The band gap across films that contain lead: finding a match

In this exercise we look among 10 films that contain lead for one with a band gap of 0.377 eV, within 0.040 eV. The band gap is calculated for one candidate at a time with PBEsol in the unnamed plane-wave code. For every candidate the mean nearest-neighbour distance is known from earlier calculations, and the table below summarises these values.

| candidate | crystal structure | film | mean nearest-neighbour distance (Å) |
|---|---|---|---|
| Ge3Pb(11-20) | P3m1 | 4.2 Å | 2.5363 |
| Pb3TeSeS(11-20) | P3m1 | 10.9 Å | 2.8094 |
| RhPb(10-10) | P6/mmm | 16.4 Å | 2.7346 |
| Ge3Sn2Pb3(0001) | – | 11 Å, Ge at the surface | 2.9592 |
| PbTe(11-20) | NiAs type | 11.2 Å | 3.1367 |
| Ti3Pb2O8(110) | C2/m | 16.0 Å | 1.9568 |
| Th5In2Pb3(11-20) | – | 9 Å, In at the surface | 3.2792 |
| WPbS4(001) | I4_1/a | 3.9 Å | 2.3142 |
| Ge2Pb3Te5(11-20) | – | 11 Å, Ge at the surface | 3.0190 |
| MgPbO3(11-20) | R3c | 8.1 Å | 2.0577 |

Earlier results for films that contain lead show that those with a larger mean nearest-neighbour distance mostly have a smaller band gap, and we use this to guide the choice of candidates. We start with Th5In2Pb3(11-20), whose band gap comes out as 0.000 eV. The result lies below the target. Following the rule of thumb, we pick a crystal whose mean nearest-neighbour distance is smaller, namely Ge2Pb3Te5(11-20) (3.0190 Å), and obtain 0.000 eV. That falls short of the target, so we move to RhPb(10-10), which has a smaller mean nearest-neighbour distance of 2.7346 Å. The calculation gives 0.000 eV. Too low. A crystal with a smaller mean nearest-neighbour distance should bring us closer, so we try Ge3Pb(11-20) with 2.5363 Å, which gives 0.391 eV. This is the crystal we wanted, found after four runs.